Which of 13 crystals of space group R3m has an effective electron mass of 0.31 mₑ, within 0.02 mₑ? The effective electron mass is calculated for one candidate at a time, with PBEsol in VASP 6.6.1. The following table shows the minimum direct gap for each candidate, taken from earlier calculations.

| candidate | minimum direct gap (eV) |
|---|---|
| SrZnTeSe | 1.19 |
| Si3Ge5 | 0.61 |
| YAl2InN4 | 1.84 |
| YCuSeO | 0.97 |
| Mg2Cd2HgSe5 | 0.40 |
| YCuSO | 1.05 |
| CdPb3Se3S | 0.34 |
| Al4Sb3As | 0.39 |
| Ga8As5P3 | 0.76 |
| Al3Ga5As4P4 | 0.94 |
| ZnPbSe2 | 1.35 |
| GaB3SbN3 | 2.93 |
| NaAsCO | 3.01 |

In crystals of space group R3m, the minimum direct gap and the effective electron mass mostly rise together, as earlier results show. Those with a larger minimum direct gap thus tend to have a larger effective electron mass. This guided the search.

The first calculation, for Si3Ge5, gives 0.27 mₑ.

This lies below the target. A larger minimum direct gap is needed. Al3Ga5As4P4 has 0.94 eV and gives 0.10 mₑ.

The result for Al3Ga5As4P4 goes against the rule of thumb. It lies further from the target. Factors other than the minimum direct gap matter as well. The search goes on. Since the last value is too low, the next candidate is YAl2InN4, with a larger minimum direct gap of 1.84 eV. We obtain 0.48 mₑ.

From the last two results, a linear estimate gives a minimum direct gap of about 1.44 eV. The next candidate is ZnPbSe2, with 1.35 eV. It gives 0.43 mₑ.

This lies above the target. A smaller minimum direct gap is needed. YCuSO has 1.05 eV and gives 0.31 mₑ.

This crystal is the one sought. The search needed five runs in total.